Identification of a crystal with a specified effective electron mass among crystals of 5 elements

Calculations with PBEsol in VASP were run one candidate at a time to find which of 12 crystals of 5 elements gives an effective electron mass of 0.64 mₑ within 0.02 mₑ.

The table below records the band gap of each candidate, as obtained in earlier calculations.

| candidate | structure | band gap (eV) |
|---|---|---|
| CaLiSnHO4 | P2_1 | 2.6 |
| SrZrSnPbO6 | P4/mmm | 2.0 |
| Mg3Sc2Al3InO12 | Cm | 3.6 |
| SrMgZrHfO6 | Pmm2 | 2.8 |
| AlGa3InBP6 | P1 | 1.1 |
| BaAlGaBr2O3 | P-62c | 2.7 |
| ZnAl3GaCdO8 | R3m | 2.8 |
| CaHf2ZnO4F4 | Cm | 4.0 |
| NaPTeH2O3 | Cm | 2.8 |
| Cd2GeSnAsP3 | P1 | 0.3 |
| Mg2Ge2SbAs2P | C2 | 0.6 |
| KBa2Na3Sn2O8 | P1 | 1.5 |

The choice was guided by earlier results for crystals of 5 elements, among which a larger band gap mostly went with a larger effective electron mass. A first calculation for BaAlGaBr2O3 returned 0.33 mₑ. To bring the value up, a larger band gap was needed. Mg3Sc2Al3InO12, at 3.6 eV, was calculated and returned 0.40 mₑ. Since the value fell short of the target, CaHf2ZnO4F4 was chosen for its larger band gap of 4.0 eV. The result was 0.63 mₑ. This crystal fulfilled the target, 0.64 mₑ, and the search ended after three runs.